Calculations with PBE in VASP are used to determine the shear strain between [110] and [001] at which Hg2TeSe (P-4m2) attains a mean nearest-neighbour distance of 2.7577 Å, to within 0.0008 Å. The search is confined to the settings 0, +1.8, +3.6 and +5.4 %, since these are the only ones at which a run can be made.

A first calculation at 0 % yields 2.7743 Å. The search began at an end of the available settings, where the result proved too high. With every remaining option on the opposite side, the natural next step was +3.6 %, and it produced 2.7627 Å. A linear estimate from the last two results places the target at about +5.2 %, so the next run is made at +5.4 %, the closest setting available, and gives 2.7580 Å. This lies within the tolerance, and the search ends here.